Search for a target band gap among crystals of two elements

Calculations with PBEsol0 in PySCF, carried out for one candidate at a time, are used to find which of 11 crystals of two elements has a band gap of 3.58 eV within 0.20 eV. The calculations start from structures that had already been relaxed with PBE.

The candidates and their previously known mean atomic mass are as follows.

| candidate | structure | mean atomic mass (u) |
|---|---|---|
| GaSb | zinc blende | 95.7 |
| LiC | Immm | 9.5 |
| Si2Sn | P3m1 | 58.3 |
| GaN | wurtzite | 41.9 |
| SiC | zinc blende | 20.0 |
| InN | zinc blende | 64.4 |
| AlN | wurtzite | 20.5 |
| AlSb | zinc blende | 74.4 |
| InSb | wurtzite | 118.3 |
| AlP | wurtzite | 29.0 |
| CaTe | rock salt | 83.8 |

For crystals of two elements, previous results show a smaller band gap in most cases where the mean atomic mass is higher. This relation directs the search.

For the first candidate, Si2Sn, the calculation gives 1.12 eV.

This is too low, so a crystal with a lower mean atomic mass is taken next: LiC, whose mean atomic mass is 9.5 u. It gives 5.33 eV.

A straight line through the last two results places the target at a mean atomic mass of about 29.8 u. Of the remaining candidates, AlP comes closest (29.0 u) and gives 3.47 eV.

This crystal thus meets the target of 3.58 eV within the tolerance and ends the search after three runs.